## The formation energy of crystals that contain manganese and the search for a target value

Which of 15 crystals that contain manganese has a formation energy of −1.84 eV/atom, within 0.08 eV/atom? This is found by calculations with PBEsol in VASP 6.6.1, one candidate at a time.

For each candidate, the mean atomic mass is known in advance. The values are as follows.

\begin{tabular}{lr}
\hline
candidate & mean atomic mass (u) \\
\hline
TaMnB4 (R3m) & 47 \\
Sr2ScMnO5F (Pmmm) & 37 \\
MnFeCo2 (Pmmm) & 57 \\
Mn3TlAuO8 (Cm) & 53 \\
MnFe2Ni2Pd (Cm) & 65 \\
Mn2GaNi4Pb (R-3m) & 78 \\
VMnCr4O8 (F-43m) & 32 \\
MnCu2PbS4 (I-42m) & 65 \\
MnCoNi5Cu (Pmmm) & 59 \\
Mn3Co5 (P3m1) & 57 \\
V2MnO4 (spinel) & 32 \\
V3Mn3SnPb (P3m1) & 80 \\
Mn5Co9 (P3m1) & 58 \\
MnFeCoNi (Pmm2) & 57 \\
MnFe2Ni7Pd2 (Pmm2) & 66 \\
\hline
\end{tabular}

The choice is guided by earlier results for crystals that contain manganese. In these, a higher mean atomic mass mostly went with a higher formation energy.

For MnCu2PbS4, taken first, a formation energy of −0.36 eV/atom is found.

The result is too high. A lower mean atomic mass is therefore sought. TaMnB4 is chosen (47 u), and it gives −0.49 eV/atom.

The value is too high. The next candidate, VMnCr4O8, has a lower mean atomic mass (32 u). For it, −1.85 eV/atom is obtained.

This crystal is accordingly the one looked for, and no further crystals are examined.